Target: a maximum gap near the Fermi level of 1.794 eV, within 0.100 eV, among 15 tellurium-doped crystals. Candidates are computed one by one using PBE in Quantum ESPRESSO. Earlier calculations give the distance to the site's neighbours of each candidate:

```json
[
  {"candidate": "Al2SbAs", "crystal structure": "R3m", "defect": "Te-doped, cell of 28 atoms", "mean distance to neighbours (Å)": 2.7365},
  {"candidate": "GaP", "crystal structure": "zinc blende", "defect": "Te-doped, cell of 32 atoms", "mean distance to neighbours (Å)": 2.6921},
  {"candidate": "BaIF", "crystal structure": "P4/nmm", "defect": "Te-doped, cell of 24 atoms", "mean distance to neighbours (Å)": 4.0462},
  {"candidate": "Al2GaBP4", "crystal structure": "Pm", "defect": "Te-doped, cell of 32 atoms", "mean distance to neighbours (Å)": 2.3153},
  {"candidate": "Cd6Se5S", "crystal structure": "Cm", "defect": "Te-doped, cell of 36 atoms", "mean distance to neighbours (Å)": 2.8245},
  {"candidate": "Cd4Se3S", "crystal structure": "P-43m", "defect": "Te-doped, cell of 32 atoms", "mean distance to neighbours (Å)": 2.8356},
  {"candidate": "AlP", "crystal structure": "zinc blende", "defect": "Te-doped, cell of 32 atoms", "mean distance to neighbours (Å)": 2.7032},
  {"candidate": "RbI", "crystal structure": "rock salt", "defect": "Te-doped, cell of 32 atoms", "mean distance to neighbours (Å)": 3.7711},
  {"candidate": "BaClF", "crystal structure": "P4/nmm", "defect": "Te-doped, cell of 24 atoms", "mean distance to neighbours (Å)": 3.4399},
  {"candidate": "TlCl", "crystal structure": "rock salt", "defect": "Te-doped, cell of 32 atoms", "mean distance to neighbours (Å)": 3.3232},
  {"candidate": "Al4Sb3P", "crystal structure": "P-43m", "defect": "Te-doped, cell of 32 atoms", "mean distance to neighbours (Å)": 2.7605},
  {"candidate": "NaBr", "crystal structure": "rock salt", "defect": "Te-doped, cell of 32 atoms", "mean distance to neighbours (Å)": 3.1457},
  {"candidate": "BaCa2AsP", "crystal structure": "P4mm", "defect": "Te-doped, cell of 30 atoms", "mean distance to neighbours (Å)": 3.1069},
  {"candidate": "KBr", "crystal structure": "R-3m", "defect": "Te-doped, −2.4% biaxial strain in the (111) plane, cell of 32 atoms", "mean distance to neighbours (Å)": 3.4490},
  {"candidate": "AlAs", "crystal structure": "zinc blende", "defect": "Te-doped, cell of 32 atoms", "mean distance to neighbours (Å)": 2.7405}
]
```

Among tellurium-doped crystals, a larger distance to the site's neighbours has mostly gone with a larger maximum gap near the Fermi level in earlier results. The choice follows this.

First up is Te-doped BaCa2AsP: 1.639 eV.

Below the target, hence Te-doped TlCl next, whose distance to the site's neighbours of 3.3232 Å is larger. Result: 1.823 eV.

That matches 1.794 eV within tolerance, and this crystal is the one looked for, found after two runs.